# Band gap of K2TaSbO6 (P4/mmm) as a function of strain along [110] under uniaxial stress

The aim is to find the strain along [110] under uniaxial stress at which K2TaSbO6 (P4/mmm) has a band gap of 0.374 eV to within 0.010 eV. Each run is a PBEsol calculation in SIESTA. The geometries come from a prior relaxation with r2SCAN. The accessible settings are limited to 0, +1, +2 and +3 %.

Starting from 0 % gives 0.428 eV. Since the first run, at the extreme setting, came out too high, the search can only move in one direction. +2 % comes next and gives 0.302 eV. A straight line through the last two runs reaches the target at about +0.9 %. The nearest available setting is +1 %, which gives 0.369 eV. With the result this close to 0.374 eV, within the tolerance, no further runs are needed. The search took three runs.

For reference, the full sequence of runs is tabulated below.

```
strain (%)  band gap (eV)
0                   0.428
2                   0.302
1                   0.369
```